At what biaxial strain in the (001) plane does the density of Ti4Nb4C5 (Cm) reach 6.04 g/cm³, within 0.01 g/cm³? Calculations with PET-OMat-S in UPET answer this question. The settings open to calculation are 0, +1.2, +2.4 and +3.6 %.

At 0 %, the calculation yields 6.14 g/cm³. At this stage the value is too high. Because stretching a crystal usually lowers its density, the search moves to +2.4 %. The result is 5.95 g/cm³.

By a linear estimate, the target lies at about +1.3 %. The closest setting we can use is +1.2 %, which gives 6.04 g/cm³. The tolerance is satisfied. The search therefore ends.